The aim is a minimum direct gap of 0.7 eV, within 0.1 eV, among 11 films that contain strontium. Each candidate gets its own PBEsol calculation in the unnamed plane-wave code.

Previous calculations give these mean nearest-neighbour distances for the candidates.

| candidate | crystal structure | film | mean nearest-neighbour distance (Å) |
|---|---|---|---|
| Sr2NF(001) | Fd-3m | 5.3 Å | 2.4577 |
| SrCaCu2P2(11-20) | P-3m1 | 8.0 Å | 2.4583 |
| SrS3(010) | Aea2 | 8.1 Å | 2.2918 |
| SrCuAs(11-20) | P6_3/mmc | 6.3 Å | 2.5761 |
| SrTaNO2(010) | Pmc2_1 | 5.7 Å | 2.0032 |
| SrCaCd4Sb4(010) | C2/m | 7.0 Å | 2.9027 |
| SrO2(100) | – | 10 Å, O at the surface | 1.8059 |
| KSrCO3F(11-20) | P-6m2 | 7.8 Å | 1.8226 |
| SrAlGaSe4(101) | P4/nbm | 4.8 Å | 2.4834 |
| SrCaO4(100) | I422 | 12.1 Å | 1.8139 |
| SrCa4O5(010) | C2/m | 3.4 Å | 2.1486 |

Earlier results for films that contain strontium show that those with a larger mean nearest-neighbour distance mostly have a smaller minimum direct gap. This guides the choice among the candidates. Starting with SrCaO4(100), the result is 2.5 eV. With the value too high, SrCaCu2P2(11-20) comes next for its larger mean nearest-neighbour distance of 2.4583 Å, and it gives 0.7 eV. SrCaCu2P2(11-20) meets the target with 0.7 eV, after two runs.